Which of 15 crystals of space group Cm that contain arsenic has a formation energy of -0.253 eV/atom, within 0.010 eV/atom? The formation energy is calculated for one candidate at a time. The calculations use PBE in CP2K.

Each candidate's volume per atom comes from an earlier calculation. The table gathers these values.

| candidate | volume per atom (Å³) |
|---|---|
| Nb3As3IBr2 | 24.43 |
| Al3In3As2P4 | 24.52 |
| TiSiAs2O | 17.90 |
| Al6Sb3AsP2 | 25.70 |
| NbAsP | 17.43 |
| Al3Ga3Sb2As4 | 25.86 |
| Al2InAsP2 | 23.50 |
| Ga5In2As7 | 25.54 |
| In6AsP5 | 27.14 |
| Al3Ga2As3N2 | 17.68 |
| AlGaInAs3 | 25.70 |
| AlIn2SbAs2 | 29.74 |
| In6SbAs4P | 30.44 |
| AlIn2AsP2 | 25.55 |
| AlGaIn2As4 | 26.61 |

Earlier results for crystals of space group Cm that contain arsenic show a trend. Those with a larger volume per atom mostly have a higher formation energy. This guides the choice. The first calculation is for NbAsP. It gives a formation energy of -0.615 eV/atom. The result is below the target. A crystal with a larger volume per atom is needed. Al3Ga3Sb2As4 has a volume per atom of 25.86 Å³, and it gives -0.330 eV/atom. The last two results define a straight line. That line meets the target at a volume per atom near 28.14 Å³. So In6AsP5 is next, at 27.14 Å³. It yields -0.256 eV/atom. The value lies within the tolerance. The crystal we wanted has been found.